For Al2AsP (P-4m2), the biaxial strain in the (001) plane giving a minimum direct gap of 1.63 eV within 0.01 eV is searched for, using r2SCAN as implemented in VASP 6.6.1. The settings considered here are restricted to -1, 0, +1 and +2 %.

At 0 %, a value of 1.81 eV is obtained.
This value is too high, and a single run does not show in which direction to proceed, so a second run is made at +2 %. It gives 1.63 eV.
The result is therefore sufficiently close to the target of 1.63 eV, and no further runs were needed.